**Finding the pressure that gives Ba2SrTi3O9 (Cmmm) a target lattice parameter c**

Goal: a lattice parameter c of 3.8864 Å for Ba2SrTi3O9 (Cmmm), within 0.0050 Å, by varying the pressure. All runs use PBE in VASP 6.6.1. Only the settings 0, 4, 8, 12 and 16 GPa are available for runs.

At 0 GPa, the first calculation gives 3.9943 Å. It is known that pressure usually shortens the lattice parameters. As the value so far is too high, 8 GPa is chosen next and yields 3.9360 Å. A straight line through the last two runs reaches the target at about 14.8 GPa. The nearest available setting, 16 GPa, gives 3.8874 Å. With this result inside the tolerance, the search for 3.8864 Å is complete.